**Searching crystals of space group R3m that contain antimony for a chosen elastic constant C13**

We search 11 crystals of space group R3m that contain antimony for an elastic constant C13 of 20.8 GPa, within 0.4 GPa. Candidates are calculated one by one with PBE in VASP.

The mean nearest-neighbour distance of every candidate is known from earlier calculations. The table lists them.

| candidate | mean nearest-neighbour distance (Å) |
|---|---|
| Al2SbAs | 2.5421 |
| InBSbP | 2.2083 |
| AlBSbP | 2.1630 |
| BiSb7 | 2.9593 |
| GaAlSb2 | 2.6939 |
| ScAlSb2 | 2.7415 |
| Al4SbAs3 | 2.5046 |
| GaBSbP | 2.1555 |
| In5SbAsP3 | 2.6239 |
| Al4GaSbAs4 | 2.5013 |
| Al4InSb5 | 2.7074 |

Earlier results on crystals of space group R3m that contain antimony show mean nearest-neighbour distance and elastic constant C13 moving in opposite directions in most cases. So a larger mean nearest-neighbour distance points to a lower elastic constant C13. Starting with ScAlSb2, we obtain 32.0 GPa. That is too high. So we take a crystal with a larger mean nearest-neighbour distance: BiSb7, at 2.9593 Å. It gives 21.0 GPa. BiSb7 gives 21.0 GPa and so meets the target. That took two runs.